The target was an elastic constant C33 of 659.4 GPa, within 20.0 GPa, among 12 crystals of space group P-3m1. Each candidate was calculated separately with PBEsol in the unnamed code. Earlier calculations had already given the volume per atom of every candidate. These values were as follows.

\begin{tabular}{lr}
\hline
candidate & volume per atom (Å³) \\
\hline
ZrWN2 & 10.854 \\
LaLuAl2O6 & 12.286 \\
Fe2N3 & 8.046 \\
Zr2RuN3 & 10.871 \\
Rb4TaGaF12 & 17.677 \\
ZnIn2Ni & 18.757 \\
LaGa2N3 & 12.019 \\
SrCa2F6 & 14.150 \\
LaIn2N3 & 14.249 \\
Zr2BC & 13.453 \\
Ti3C2N & 9.694 \\
LaAl2N3 & 11.079 \\
\hline
\end{tabular}

The choice of candidates followed earlier results for crystals of space group P-3m1, in which a larger volume per atom mostly came with a lower elastic constant C33.

LaLuAl2O6 was calculated first and gave 272.1 GPa.

The value lay below the target. Fe2N3, with a smaller volume per atom of 8.046 Å³, was calculated next and gave 655.6 GPa.

With this result, the crystal that had been sought was found after two runs.